**The pressure required for a target volume per atom of Mg2TiSiO6 (R3)**

For Mg2TiSiO6 (R3), the pressure is sought at which the volume per atom comes to 9.9 Å³ within 0.1 Å³. The runs use rigid-ion Morse in LAMMPS. Calculations are available only at the following settings: 0, 3, 6 and 9 GPa.

The first run, at 9 GPa, gives 9.5 Å³. Because pressure lowers the volume per atom and the value so far is too low, 3 GPa is the setting to try next. It gives 9.7 Å³. Moving further in the same direction, the run at 0 GPa gives 9.9 Å³. This is within the tolerance, which ends the search after three runs.